The target is a density of 8.748 g/cm³ for FeCo7 (Cmm2), with a tolerance of 0.008 g/cm³. The strain along [010] under uniaxial stress is varied between runs, each calculated with EAM in LAMMPS 22 Jul 2025. At settings other than -2, -1, 0, +1 and +2 %, no runs could be done.

The calculation at 0 % serves as a starting point and gives 8.716 g/cm³.

The current result is too low, and stretching a crystal usually lowers its density. This fixes the side on which the next setting is chosen. At -2 % the calculation gives 8.784 g/cm³.

A straight line fitted through the two latest points meets the target near -0.9 %. The closest setting available, -1 %, yields 8.752 g/cm³.

This lies within the tolerance, and the search ends after three runs.